The question here is which of 14 crystals of two elements has a minimum direct gap of 2.2 eV, to within 0.3 eV. I calculated the minimum direct gap of the candidates one after another with r2SCAN, using VASP 6.6.1. The structures used here had been relaxed with PBE in advance. The mean atomic mass of each candidate is already known and is listed in the table below.

| candidate | mean atomic mass (u) |
|---|---|
| NiO (NiAs type) | 37.35 |
| SiO2 (I4_1/amd) | 20.03 |
| Si3Ge5 (Cm) | 55.93 |
| SiGe5 (P3m1) | 65.21 |
| MgO (rock salt) | 20.15 |
| CaF2 (rutile) | 26.02 |
| Ta2O5 (Cm) | 63.13 |
| SiO2 (fluorite) | 20.03 |
| SiO2 (P2_13) | 20.03 |
| MoSi2 (P6_222) | 50.71 |
| Pb2O3 (P2_1/c) | 92.48 |
| CdO (P4_2/mnm) | 64.20 |
| Si6Ge (R3m) | 34.45 |
| TlCl (rock salt) | 119.91 |

Within crystals of two elements, earlier calculations show that the minimum direct gap mostly moves against the mean atomic mass, such that a higher mean atomic mass means a smaller minimum direct gap. The search followed this trend.

My first calculation was for Pb2O3, giving 1.3 eV. The value falls short of the target. I therefore chose a candidate with a lower mean atomic mass, namely SiGe5 (65.21 u), and obtained 0.4 eV. With SiGe5, the value went the wrong way, despite the rule of thumb. I conclude that the mean atomic mass is not all that counts, and I continued with the remaining candidates. With the result too low, I selected NiO, which has a lower mean atomic mass of 37.35 u. It yielded 2.2 eV. With this result inside the tolerance, I identified this crystal as the one sought.